This entry searches 10 crystals that contain zirconium for one whose Young's modulus is 101 GPa to within 10 GPa. Candidates are calculated one after another with PET-OMAD-S, using UPET 0.3.1.

The table below lists the formation energy for each candidate, taken from earlier calculations.

| candidate | structure | formation energy (eV/atom) |
|---|---|---|
| Zr2GaBi | Amm2 | -0.4219 |
| ZrNbPd2Si4 | Pm | -0.5502 |
| ZrMoCN | P4/mmm | -0.8561 |
| ZrVN | P4/nmm | -1.3205 |
| ZrTaSi4 | F222 | -0.6098 |
| ZrTa2MoC2 | P3m1 | -0.5326 |
| ZrHfTi2Si4 | Pmmm | -0.5730 |
| Zr2TiNb3 | P-6m2 | 0.1686 |
| ZrTiC2 | P4/mmm | -0.8341 |
| ZrVWC3 | P3m1 | -0.4549 |

Earlier results for crystals that contain zirconium show that those with a higher formation energy mostly have a lower Young's modulus, and this guides the choice of candidates.

1. First to be calculated is ZrTiC2, which comes out at 358 GPa.
2. That is too high, so a crystal with a higher formation energy is chosen next: Zr2TiNb3, whose formation energy is 0.1686 eV/atom. It gives 37 GPa.
3. As the result is too low, the search moves to a lower formation energy and takes Zr2GaBi (-0.4219 eV/atom), which comes out at 97 GPa.

This meets the target of 101 GPa within the tolerance, so this crystal is the match, after three runs.